### A crystal of required transverse speed of sound, sought among crystals that contain silicon

Among 10 crystals that contain silicon, one is sought whose transverse speed of sound lies within 0.070 km/s of 3.727 km/s. The transverse speed of sound is obtained candidate by candidate from MACE-MPA-0 calculations in MACE.

The table below lists the volume per atom for each candidate, taken from earlier calculations.

| candidate | structure | volume per atom (Å³) |
|---|---|---|
| Ti3Co3Si2Sn | P-62m | 14.19 |
| Co3Ni2Si10 | C2/m | 13.10 |
| Lu2SiGeO7 | Cm | 13.22 |
| NdMn6Si6 | P6/mmm | 13.55 |
| ZrSiO4 | I-4m2 | 11.81 |
| CoNi2Si3Ge3 | Imm2 | 14.47 |
| ZrNbSi2O8 | I-4m2 | 11.11 |
| Si3Sn3Pb4 | Cm | 32.38 |
| Al4CoNi3Si4 | Cm | 14.01 |
| ZrVMoSi6 | P2 | 14.22 |

In earlier results for crystals that contain silicon, those with a larger volume per atom have mostly shown a lower transverse speed of sound. The search makes use of this.

The search begins with Al4CoNi3Si4, which gives 2.978 km/s.

The value lies below the target, so ZrSiO4, whose volume per atom of 11.81 Å³ is smaller, is calculated next, giving 3.877 km/s.

From the last two results, a linear estimate suggests a volume per atom of about 12.18 Å³. The remaining candidate nearest to this is Co3Ni2Si10 (13.10 Å³), giving 3.740 km/s.

As the value meets the target of 3.727 km/s within the tolerance, the search ends with this crystal.